From a set of 14 crystals of space group R3m, a crystal with a minimum direct gap of 1.31 eV, allowing a deviation of 0.20 eV, is to be found. Each candidate is calculated individually in GPAW at the PW91 level. The geometries are those obtained from an earlier relaxation with PBE. Before the search, the mean atomic mass of each candidate is already available, as shown in the following table.

```
candidate	mean atomic mass (u)
NaHClF	20
SnPbTeS	121
BaTiO3	47
ZrTiSn2O6	47
ZrTiPb2O6	65
MgHgS2	72
GaAlSb2	85
ZrHfPb2O6	78
MgTiO3	24
Zr2SiGeO8	34
SiGeSn2O8	39
Hf2SiGeO8	49
InAlSb2	96
Cu3TeS3Cl	56
```

The choice of candidates is guided by earlier results for crystals of space group R3m, in which a higher mean atomic mass mostly goes with a smaller minimum direct gap.

1. As the first candidate, Hf2SiGeO8 is calculated, and its minimum direct gap comes out as 4.53 eV.
2. The last result exceeds the target. A candidate with a higher mean atomic mass is therefore calculated: InAlSb2 (96 u), which yields 0.15 eV.
3. A linear estimate from the last two results places the target near a mean atomic mass of 84 u. The closest remaining candidate is GaAlSb2, at 85 u, which yields 0.15 eV.
4. This result is below the target, so a crystal with a lower mean atomic mass is taken next: Cu3TeS3Cl, whose mean atomic mass is 56 u. It gives 0.95 eV.

The search was concluded without a match after four runs. Based on the results obtained and the rule used to guide the search, the sought crystal is expected to have a mean atomic mass between 49 u and 56 u, but none of the untried candidates falls within this range. The closest result was obtained for Cu3TeS3Cl, with 0.95 eV.